This section seeks, among 12 silver-doped crystals, a crystal whose substitution energy equals 5.78 eV to within 0.30 eV, with each candidate calculated in turn using PBEsol as implemented in the unnamed code. Earlier calculations have already provided the distance to the site's neighbours for every candidate, and these values are collected below.

| candidate | crystal structure | defect | mean distance to neighbours (Å) |
|---|---|---|---|
| FeNiSb | R3m | Ag-doped, cell of 24 atoms | 2.66 |
| ThGaIr | P-62m | Ag-doped, cell of 27 atoms | 2.98 |
| In2S3 | R-3c | Ag-doped, cell of 40 atoms | 2.57 |
| TaC | rock salt | Ag-doped, cell of 54 atoms | 2.32 |
| Ti2NiPtSi2 | Pmn2_1 | Ag-doped, cell of 24 atoms | 2.72 |
| TiAlCu2 | Heusler | Ag-doped, cell of 32 atoms | 2.66 |
| Ni2PtIrSi4 | Pm | Ag-doped, cell of 32 atoms | 2.66 |
| ZnHg2Te3 | C2 | Ag-doped, cell of 24 atoms | 2.70 |
| V3Pd | Pm-3n | Ag-doped, cell of 32 atoms | 2.69 |
| ZrZn2 | cubic Laves | Ag-doped, cell of 24 atoms | 2.61 |
| Ge2SnO6 | C2 | Ag-doped, cell of 36 atoms | 2.00 |
| Ta2O5 | C2/c | Ag-doped, cell of 28 atoms | 2.01 |

For silver-doped crystals, earlier results indicate that a larger distance to the site's neighbours mostly comes with a lower substitution energy. This relation is used to direct the search. The first crystal calculated is Ag-doped TiAlCu2, which gives 0.63 eV. With the value too low, the next choice is Ag-doped TaC, which has a smaller distance to the site's neighbours of 2.32 Å and gives 5.82 eV. This is accordingly the crystal that the search set out to find.